Which of the films that contain selenium reaches a given electron affinity

Among 14 films that contain selenium, the search looks for one with an electron affinity of 4.064 eV (within 0.060 eV). Each candidate is calculated separately with PBEsol in Quantum ESPRESSO. The following table collects the band gap of the candidates, as found in earlier calculations.

| candidate | crystal structure | film | band gap (eV) |
|---|---|---|---|
| GeSe(11-20) | R3m | 7.8 Å | 0.7 |
| MgZn3CdSe5(100) | Imm2 | 6.1 Å | 1.7 |
| ZnCd2SeS2(100) | Imm2 | 6.1 Å | 1.8 |
| Na2Se(110) | antifluorite | 19.4 Å | 1.9 |
| In2SeS(100) | Pmn2_1 | 6.1 Å | 0.7 |
| Zn2Cd2SeS3(11-20) | – | 8 Å, Se at the surface | 2.1 |
| AlCuSe2(110) | I-42d | 5.9 Å | 0.6 |
| MgCd4Te3Se2(100) | I-4m2 | 6.7 Å | 1.3 |
| ZnCd3Se4(010) | Cm | 8.4 Å | 1.6 |
| GaCuSe2(110) | I-42d | 7.9 Å | 1.1 |
| Hg2SeS(010) | Cm | 8.5 Å | 0.9 |
| MgCd3Se2S2(010) | Cm | 6.3 Å | 1.9 |
| Cd2HgTe2Se(11-20) | P3m1 | 9.0 Å | 1.0 |
| Pb5SeS4(11-20) | R-3m | 4.2 Å | 1.7 |

Within films that contain selenium, previous results show an opposite trend between the two properties: as the band gap increases, the electron affinity mostly decreases. The next candidate is chosen with this in mind.

The first candidate is Zn2Cd2SeS3(11-20), and its electron affinity comes out as 3.937 eV.

To bring the result up, the search picks a crystal with a smaller band gap: Na2Se(110) (1.9 eV). It gives 2.719 eV.

The result for Na2Se(110) moved away from the target, against the rule of thumb. So the band gap is not all that counts, and the search continues. To bring the result up, the search picks a crystal with a smaller band gap: GeSe(11-20) (0.7 eV). It gives 4.187 eV.

By a linear estimate from the last two results, the target corresponds to a band gap near 0.8 eV. The closest remaining candidate is Hg2SeS(010) (0.9 eV), which yields 4.669 eV.

With Hg2SeS(010), the result went the wrong way. This shows that the band gap is not the only factor, and the search continues from here. To bring the result down, the search picks a crystal with a larger band gap: MgCd4Te3Se2(100) (1.3 eV). It gives 3.888 eV.

Drawing a straight line through the last two points gives a band gap of roughly 1.2 eV for the target, and the nearest remaining candidate, GaCuSe2(110) (1.1 eV), yields 4.025 eV.

This crystal meets the target of 4.064 eV, which ends the search.